Searching among films that contain arsenic for a given ionisation energy

Which of 8 films that contain arsenic has an ionisation energy of 5.50 eV, within 0.03 eV? The ionisation energy is calculated with LDA in GPAW 26.7.0, one candidate at a time. The band gap of each candidate is known from earlier calculations and is listed below.

```json
[
  {"candidate": "Si15As2N18(0001)", "crystal structure": "–", "film": "7 Å, As at the surface", "band gap (eV)": 1.18},
  {"candidate": "BeGeAs2(11-20)", "crystal structure": "R3m", "film": "3.8 Å", "band gap (eV)": 0.86},
  {"candidate": "Ga2BiAs(11-20)", "crystal structure": "R3m", "film": "10.5 Å", "band gap (eV)": 0.28},
  {"candidate": "AlInAsP(11-20)", "crystal structure": "R3m", "film": "4.1 Å", "band gap (eV)": 1.75},
  {"candidate": "CuAsS(100)", "crystal structure": "Pnma", "film": "5.6 Å", "band gap (eV)": 0.34},
  {"candidate": "In5Sb3As2(110)", "crystal structure": "–", "film": "11 Å, As at the surface", "band gap (eV)": 0.43},
  {"candidate": "GaInSbAs(11-20)", "crystal structure": "R3m", "film": "8.5 Å", "band gap (eV)": 0.76},
  {"candidate": "GaAs(110)", "crystal structure": "Pa-3", "film": "9.7 Å", "band gap (eV)": 0.34}
]
```

Among films that contain arsenic, a larger band gap has mostly gone with a higher ionisation energy in earlier results. The choice of candidates follows this. The calculation for In5Sb3As2(110), the first candidate, yields 4.83 eV. This is too low, so a crystal with a larger band gap is next: BeGeAs2(11-20), with 0.86 eV. It gives 5.52 eV. The search is complete. This crystal is the one that was looked for.